The question here is at which biaxial strain in the (001) plane the in-plane stress of Si3Sn (P-4m2) reaches 0.9 GPa, within 0.2 GPa. We answer it with calculations using PBE in GPAW. Results can be looked up for the settings -1.6, -0.8, +0.8 and +1.6 %, but not for any intermediate setting.

We start at -0.8 %, which gives -1.0 GPa. The value so far is too low. Since more stretching needs more tensile stress, the next run moves to +1.6 %, which gives 1.9 GPa.

Drawing a straight line through the last two results, we expect the target at about +0.77 %. The run at +0.8 %, the nearest setting we can use, gives 1.0 GPa. The result lies within the tolerance, and no further runs are needed.